The question here is at which biaxial strain in the (001) plane the band gap of Zr3HfO8 (P-4m2) reaches 3.789 eV, within 0.020 eV. We answer it with rev-vdW-DF2 calculations in VASP. The choice is limited to -0.8, 0, +0.8 and +1.6 %. Runs at other settings are not possible.

The first run, at 0 %, gives 4.103 eV. This is too high, and one run does not tell us which way to go, so a second run is made at +0.8 %. It gives 3.941 eV. A linear estimate from the last two runs puts the target near +1.55 %. We run at +1.6 %, the closest setting available, and get 3.780 eV. The result lies within the tolerance, which completes the search after three runs.